Finding the strain along [010] under uniaxial stress that gives BN (Fmm2) the volume per atom we want

For BN (Fmm2), we look for the strain along [010] under uniaxial stress that brings the volume per atom to 8.69 Å³, within 0.02 Å³. Each run uses LDA in VASP. The runs are limited to -3, -2, -1 and 0 %, and nothing in between.

Our first try is at 0 %, and it comes out at 8.74 Å³.

Right now we are too high. Here the physics helps: stretching a crystal usually gives it more volume. That points us to -1 %, which gives 8.66 Å³. Here the search runs out of settings. 8.69 Å³ sits between what -1 % and 0 % give, and those two are neighbours, but each falls outside the tolerance. The best we have is -1 % at 8.66 Å³. A straight line between their results crosses 8.69 Å³ near -0.6 %.